We have been determining, by calculation with PBE in FLEUR MaX-R8.1, which biaxial strain in the (001) plane gives ZrTiO4 (I-4m2) a band gap of 2.19 eV to within 0.01 eV. Structural relaxation had already been carried out with PBEsol before these values were calculated. The set of settings we were able to run comprises -1, 0, +1 and +2 % and nothing else.

A first run at 0 % yielded 2.27 eV. That was higher than wanted, but one run could not show which way to go, so we probed at +1 % as well and found 2.19 eV. This lies within the tolerance, so the search ended here after two runs.